## Selection from crystals of space group R3m that contain phosphorus by estimated Vickers hardness

Among 16 crystals of space group R3m that contain phosphorus, one with an estimated Vickers hardness of 6.7 GPa within 0.1 GPa is searched for. Each candidate is calculated in turn with PBEsol using VASP 6.6.1. For each candidate, the formation energy from previous calculations is shown in the table below.

\begin{tabular}{lr}
\hline
candidate & formation energy (eV/atom) \\
\hline
Ga5Sb3P2 & -0.16 \\
Ga2In3As2P3 & -0.23 \\
InSiP & -0.08 \\
Ga5As2P3 & -0.36 \\
Al2In3P5 & -0.32 \\
In2PN & 0.06 \\
In4SbP3 & -0.13 \\
AlInSbP & -0.19 \\
AlGa4As2P3 & -0.39 \\
Ga4In3P7 & -0.28 \\
AlGaIn3P5 & -0.29 \\
In4Sb2AsP & -0.09 \\
In5As2P3 & -0.19 \\
Al2GaIn2P5 & -0.36 \\
Al4AsP3 & -0.53 \\
Al4Sb3P & -0.17 \\
\hline
\end{tabular}

Among crystals of space group R3m that contain phosphorus, a higher formation energy has mostly been found together with a lower estimated Vickers hardness in earlier calculations, and the search is guided accordingly.

Ga5Sb3P2 is calculated first, giving 5.5 GPa.

Since the value is too low, Al2In3P5 is calculated next for its lower formation energy of -0.32 eV/atom. The result is 5.5 GPa.

Too low. A lower formation energy is chosen next, that of Al4AsP3 (-0.53 eV/atom), which yields 6.7 GPa.

This matches 6.7 GPa within the tolerance, so the search is concluded with this crystal.